Matching a wanted density of states near the Fermi level within a set of films with (0001) faces that contain ruthenium

The task is to find a crystal with a density of states near the Fermi level of 1.312 states/eV per atom, within 0.020 states/eV per atom. There are 12 films with (0001) faces that contain ruthenium to choose from. We calculate them one by one with PBEsol in VASP. The table shows the mean nearest-neighbour distance for each candidate. These values come from earlier calculations.

```
candidate     crystal structure                     film  mean nearest-neighbour distance (Å)
IrRu2(0001)                   –  13 Å, Ru at the surface                                2.638
FeIrRu(0001)                  –  13 Å, Fe at the surface                                2.600
Ru3Re(0001)            P6_3/mmc                    8.6 Å                                2.549
CoNiRu(0001)                  –  12 Å, Ru at the surface                                2.447
CoIrRu(0001)                  –  13 Å, Co at the surface                                2.571
Rh3Ru2(0001)                  –  11 Å, Ru at the surface                                2.610
PtRu2(0001)                   –  13 Å, Pt at the surface                                2.623
PdRu2(0001)                   –  13 Å, Pd at the surface                                2.623
Ru3Mo(0001)            P6_3/mmc                    8.6 Å                                2.545
Ru3W(0001)             P6_3/mmc                    6.5 Å                                2.597
AgIrRu(0001)                  –  13 Å, Ag at the surface                                2.661
Ru(0001)                    hcp                    4.3 Å                                2.509
```

The mean nearest-neighbour distance helps us here. In earlier results for films with (0001) faces that contain ruthenium, crystals with a larger mean nearest-neighbour distance mostly had a lower density of states near the Fermi level. The first candidate is CoNiRu(0001). Its density of states near the Fermi level comes out as 1.366 states/eV per atom. Too high. We need a larger mean nearest-neighbour distance, so we take Ru(0001) (2.509 Å). It gives 1.320 states/eV per atom. It is within the tolerance, so the search ends with this crystal.